## Effect of strain along [110] under uniaxial stress on the band gap of ZrTiO4 (I-4m2)

The aim is the strain along [110] under uniaxial stress giving ZrTiO4 (I-4m2) a band gap of 2.677 eV, within 0.004 eV, found by r2SCAN+rVV10 calculations in VASP 6.6.1. Before these calculations, the structures were relaxed with PBEsol. Results are available solely for -2.4, -1.2, 0, +1.2 and +2.4 %.

The first run, at 0 %, gives 2.642 eV.
To learn which way raises the value, which is too low, a second run at +1.2 % follows, with 2.607 eV.
A straight line through the last two runs reaches the target at about -1.2 %, and the nearest available setting, -1.2 %, gives 2.666 eV.
The last step went the right way but not far enough, so -2.4 % is next, giving 2.687 eV.
No available setting reaches the target of 2.677 eV. The neighbouring settings -2.4 % and -1.2 % give results on either side of it, but neither lies within the tolerance. The closest is -2.4 %, with 2.687 eV, and a straight line between the two results reaches the target at about -1.8 %.